### Searching crystals that contain scandium for a chosen effective hole mass

Among 13 crystals that contain scandium, we search for one with an effective hole mass of 3.0 mₑ, within 0.1 mₑ, calculating each candidate in turn with PBEsol in VASP.

The table below shows the band gap of every candidate, taken from earlier calculations.

\begin{tabular}{lr}
\hline
candidate & band gap (eV) \\
\hline
ScInAg2S4 (P222\_1) & 1.21 \\
Sc3Al3GaBN8 (Pm) & 2.38 \\
ScAl2GaN4 (I-4) & 3.05 \\
CaSc2ZrO6 (R32) & 3.13 \\
ScAl3Ga4O12 (P1) & 3.12 \\
Y2ScAlO6 (P-6m2) & 3.10 \\
YSc4AlIn2N8 (C2/m) & 1.07 \\
Sc4Te3Se3 (C2) & 0.66 \\
Sc3Ge2N3O4 (I-4m2) & 1.36 \\
YSc2AlN4 (P1) & 0.47 \\
Sc4ZnCdO8 (F-43m) & 2.98 \\
LuYSc2O6 (P4/mmm) & 2.42 \\
Sc2AsPO8 (I-4m2) & 4.12 \\
\hline
\end{tabular}

Among crystals that contain scandium, a larger band gap mostly goes with a larger effective hole mass, according to earlier results. The search uses this to pick its next candidate.

For YSc2AlN4, the first candidate, the calculation returns 0.4 mₑ. The result falls short. The next candidate, CaSc2ZrO6, has a larger band gap of 3.13 eV and yields 0.8 mₑ. Too low. We turn to Sc2AsPO8, whose band gap is larger at 4.12 eV, and obtain 3.0 mₑ. This crystal fits the target, and the search finishes after three runs.